# The density of NiPtW2 (Pmmm) as a function of biaxial strain in the (001) plane

For NiPtW2 (Pmmm), the biaxial strain in the (001) plane is sought at which the density equals 17.69 g/cm³ to within 0.02 g/cm³. The calculations employ PBE and were run in the unnamed plane-wave code. Only the settings 0, +0.5, +1 and +1.5 % are open to calculation in the present work.

The initial run was made at +1.5 % and produced 17.31 g/cm³. The value obtained so far is too low. Since stretching a crystal usually lowers its density, the next run was made at +1 %, which gives 17.43 g/cm³.

On a straight-line estimate through the last two results, the target lies at about −0.08 %. The next run was therefore made at 0 %, the nearest possible setting, and gave 17.68 g/cm³. The result is within the tolerance, so no further runs are required.